Goal: a lattice parameter a of 5.7945 Å (within 0.0090 Å) for Ni3Ag2SbO8 (R-3m), reached by changing the pressure. Calculations were done with PBEsol in VASP 6.6.1. Only the settings 0, 4, 8 and 12 GPa were available for the runs.

A first run was made at 0 GPa and gave 5.9762 Å.

Because pressure usually shortens the lattice parameters and the last result was too high, the next setting followed directly: 4 GPa. Its run gave 5.9097 Å.

From a linear estimate through the last two runs, the target lay at about 10.9 GPa. We ran the nearest available setting, 12 GPa, and got 5.7914 Å.

This was within the tolerance, so the search ended after three runs.

The following table lists the runs in the order in which they were done.

```
pressure (GPa)   a (Å)
0               5.9762
4               5.9097
12              5.7914
```